The question for MgZn2O3 (Cc) is which strain along [001] under uniaxial stress puts its density at 4.825 g/cm³, allowing 0.005 g/cm³ either way. We find out with rigid-ion Morse calculations in LAMMPS 22 Jul 2025. Calculations were possible only at -4.5, -3, -1.5 and 0 %.

Starting with 0 %, we get 4.774 g/cm³.

The value so far is too low. Since stretching a crystal usually lowers its density, the next setting should lie on the side that corrects this, so we try -1.5 %, which gives 4.798 g/cm³.

The straight line through the last two points meets the target at roughly -3.2 %. At -3 %, the closest available setting, the result is 4.826 g/cm³.

With this result inside the tolerance, we can stop the search.